**Screening crystals that contain sulfur for a target density**

We search 17 crystals that contain sulfur for one with a density of 3.725 g/cm³ (to within 0.100 g/cm³), calculating candidates one by one with PBEsol in GPAW 26.7.0. The candidates and their known mean atomic mass are as follows.

| candidate | structure | mean atomic mass (u) |
|---|---|---|
| FeNi2S4 | spinel | 43.07 |
| Zn2BeHg3S6 | Cm | 77.83 |
| SrAs2S6 | P-31m | 47.76 |
| Sn2PbSe2S | P-3m1 | 105.77 |
| Al2CuAgS4 | I-4 | 44.20 |
| Ge2SeS | Pmc2_1 | 64.07 |
| Ga2CdS4 | I-4 | 54.30 |
| Cd4S3O | P-43m | 70.23 |
| ZrSnS4 | Pc | 56.36 |
| ScS | NiAs type | 38.51 |
| CuSbS2 | P3m1 | 62.36 |
| Sn4TeSeS2 | Pm | 93.19 |
| SnPbSeS | I-4m2 | 109.24 |
| Sn4PbTe4S | I4/mmm | 122.45 |
| Sn2CS | P6_3/mmc | 70.37 |
| Re4As6S3 | R3m | 99.27 |
| Al2GaInS6 | Pm | 43.09 |

Since earlier results for crystals that contain sulfur mostly pair a higher mean atomic mass with a higher density, we choose candidates accordingly.

Sn2CS comes first, and its density is 6.644 g/cm³. The value is above the target. The next candidate should have a lower mean atomic mass. FeNi2S4 has 43.07 u, and it gives 5.048 g/cm³. To bring the value down, the search moves to a lower mean atomic mass and takes ScS (38.51 u), which gives 3.684 g/cm³. That matches the target of 3.725 g/cm³, so this is the crystal sought.